Finding a crystal with a wanted minimum direct gap among crystals of space group C2

Among 10 crystals of space group C2, one with a minimum direct gap of 1.4 eV, within 0.2 eV, is sought. Candidates are calculated one at a time with r2SCAN in the unnamed plane-wave code. From earlier calculations, the mean nearest-neighbour distance of every candidate is already known.

| candidate | mean nearest-neighbour distance (Å) |
|---|---|
| Cd3Cu2Sn3O8 | 1.9903 |
| Al2In2S5O | 2.2551 |
| BaSr2Sn3O6 | 2.1855 |
| K4TiCO6 | 1.8906 |
| ScAlSi2O7 | 1.6885 |
| ScGaSi2O7 | 1.6962 |
| Mg2Cd3Sn3O8 | 2.0620 |
| SiO2 | 1.6125 |
| ScInSi2O7 | 1.7122 |
| Na3LiNb4O12 | 1.9725 |

Earlier results for crystals of space group C2 link mean nearest-neighbour distance and minimum direct gap: where the mean nearest-neighbour distance is larger, the minimum direct gap is mostly smaller. This rule guides the search. First up is ScGaSi2O7, with a result of 4.9 eV. Since the value is too high, Mg2Cd3Sn3O8 follows, with its larger mean nearest-neighbour distance of 2.0620 Å. The result is 1.4 eV. This crystal is the one that was looked for, so the search ends here.